Searching crystals with the rock-salt structure for a wanted bulk modulus

The aim is to find, among 13 crystals with the rock-salt structure, one with a bulk modulus of 236.0 GPa, within 10.0 GPa. We calculate the bulk modulus for one candidate at a time with SevenNet-0 in SevenNet.

The mean nearest-neighbour distance of every candidate is already known from earlier calculations:

```json
[
  {"candidate": "SmS", "mean nearest-neighbour distance (Å)": 2.8343},
  {"candidate": "NbC", "mean nearest-neighbour distance (Å)": 2.2523},
  {"candidate": "SnTe", "mean nearest-neighbour distance (Å)": 3.2045},
  {"candidate": "LiCl", "mean nearest-neighbour distance (Å)": 2.5684},
  {"candidate": "HfN", "mean nearest-neighbour distance (Å)": 2.2686},
  {"candidate": "LaS", "mean nearest-neighbour distance (Å)": 2.9385},
  {"candidate": "RbF", "mean nearest-neighbour distance (Å)": 2.8634},
  {"candidate": "CdO", "mean nearest-neighbour distance (Å)": 2.3918},
  {"candidate": "ZrC", "mean nearest-neighbour distance (Å)": 2.3614},
  {"candidate": "ZrN", "mean nearest-neighbour distance (Å)": 2.3079},
  {"candidate": "HfGe", "mean nearest-neighbour distance (Å)": 2.7151},
  {"candidate": "AlN", "mean nearest-neighbour distance (Å)": 2.0319},
  {"candidate": "TiN", "mean nearest-neighbour distance (Å)": 2.1266}
]
```

Since earlier results for crystals with the rock-salt structure show a larger mean nearest-neighbour distance mostly going with a lower bulk modulus, the search follows that pattern when choosing candidates. We start with SmS, which gives 82.0 GPa. Since that is too low, we pick ZrN, whose mean nearest-neighbour distance is smaller at 2.3079 Å. Its result is 262.7 GPa. A linear estimate from the last two results points to a mean nearest-neighbour distance of about 2.3857 Å. The closest remaining candidate is CdO, at 2.3918 Å, and it gives 133.3 GPa. A straight line through the last two results puts the target at a mean nearest-neighbour distance of about 2.3252 Å. Of the crystals left, ZrC comes nearest (2.3614 Å) and gives 242.7 GPa. This crystal is the one we were after, and the search ends.